## A crystal with a chosen minimum direct gap among crystals with the zinc-blende structure

Which of these 11 crystals with the zinc-blende structure comes to a minimum direct gap of 1.6 eV, within 0.1 eV? Each is calculated in turn with rSCAN using GPAW.

The table lists the volume per atom of every candidate, taken from earlier calculations.

```
candidate  volume per atom (Å³)
CuBr                     22.794
GaN                      11.689
GaSb                     28.741
ZnO                      11.751
CdSe                     28.691
TiC                      13.071
SnC                      15.964
SiC                      10.332
GeC                      11.931
AlAs                     22.888
SiSn                     27.129
```

Among crystals with the zinc-blende structure, a larger volume per atom has mostly gone with a smaller minimum direct gap in earlier results, and the search uses this.

1. For TiC, calculated first, the result is 0.7 eV.
2. Since the value falls short of the target, SiC follows, with a smaller volume per atom of 10.332 Å³. It yields 5.1 eV.
3. The last two results, joined by a straight line, reach the target at a volume per atom of about 12.511 Å³. Next comes GeC, the closest left at 11.931 Å³, which gives 3.8 eV.

No crystal meeting the condition was found in three runs. Taken together with the guiding rule, the results narrow the wanted volume per atom to the interval between 11.931 Å³ and 13.071 Å³. The untried candidates all lie outside it, so the search ends. The closest value obtained was 0.7 eV, for TiC.